Calculations with r2SCAN in GPAW 26.7.0 are used to locate the pressure at which CuRh2Se4 (spinel) has a mean nearest-neighbour distance of 2.34 Å, within 0.01 Å. Calculations are available only at 0, 5, 10, 15 and 20 GPa.

Beginning at 20 GPa, the calculation returns 2.28 Å. It is known that pressure usually brings the atoms closer together. Given a result that is too low, the search continued with 15 GPa, which gave 2.31 Å. A straight line through the last two runs reaches the target at about 10.0 GPa. The nearest available setting is 10 GPa, which gives 2.34 Å. The result is close enough to 2.34 Å to lie within the tolerance, so the search stops here.